At which pressure does the volume per atom of HfPbSO2 (P4/mmm) reach 16.15 Å³? A deviation of 0.07 Å³ is allowed. The runs use PET-OMat-S in UPET 0.3.1. The settings at which a calculation may be performed are restricted to 0, 3, 6, 9 and 12 GPa.

A first calculation at 0 GPa gives 17.68 Å³. So far the result was too high. It is known that pressure lowers the volume per atom. That pointed to 3 GPa as the next setting. The run gave 17.23 Å³. The last two runs give a straight line. That line hits the target at roughly 10.2 GPa. So the next run is at 9 GPa. It yields 16.49 Å³. A linear estimate puts the target near 11.8 GPa. The nearest setting available is 12 GPa. There the result is 16.19 Å³. This is within the tolerance. The search ends here.